## Search among lead-doped crystals for a target substitution energy

Using PBEsol in GPAW 26.7.0, we searched among 12 lead-doped crystals for one whose substitution energy is 4.802 eV, allowing a deviation of 0.200 eV, and calculated the candidates one by one.

For each of the candidates, the distance to the site's neighbours is available from previous calculations, as shown below.

| candidate | crystal structure | defect | mean distance to neighbours (Å) |
|---|---|---|---|
| Cu2ZnSnSe4 | I-42m | Pb-doped, cell of 32 atoms | 2.857 |
| CuH | wurtzite | Pb-doped, cell of 36 atoms | 2.356 |
| SiSn | P3m1 | Pb-doped, cell of 24 atoms | 2.810 |
| Lu2O3 | P-3m1 | Pb-doped, −1.5% biaxial strain in the (0001) plane, cell of 30 atoms | 2.423 |
| SiGe | P6_3mc | Pb-doped, cell of 32 atoms | 2.585 |
| NbAlRu2 | Heusler | Pb-doped, cell of 32 atoms | 2.734 |
| Fe3Sn | Fm-3m | Pb-doped, cell of 32 atoms | 2.605 |
| Zr2SeC | R-3m | Pb-doped, cell of 28 atoms | 2.496 |
| LuInAu2 | Heusler | Pb-doped, cell of 32 atoms | 3.039 |
| Nb3Ga | Pm-3n | Pb-doped, cell of 32 atoms | 2.960 |
| InBP2 | R3m | Pb-doped, cell of 28 atoms | 2.584 |
| MgZn2 | P6_3/mmc | Pb-doped, cell of 36 atoms | 3.112 |

For lead-doped crystals, previous results indicate that the substitution energy tends to be lower where the distance to the site's neighbours is larger, and the choice of the next candidate followed this trend. The first candidate was Pb-doped Lu2O3, whose substitution energy came out as 7.217 eV. That was higher than wanted, so the search continued with Pb-doped SiSn, which has a larger distance to the site's neighbours at 2.810 Å. Its result was 0.503 eV. A straight line through the last two results puts the target at a distance to the site's neighbours of about 2.562 Å. Of the remaining candidates, Pb-doped InBP2 comes nearest with 2.584 Å, and it gave 1.453 eV. As that fell short of the target, Pb-doped Zr2SeC followed, a crystal with a smaller distance to the site's neighbours (2.496 Å), and it gave 4.738 eV. This is the crystal that was sought, so the search ended here after four runs.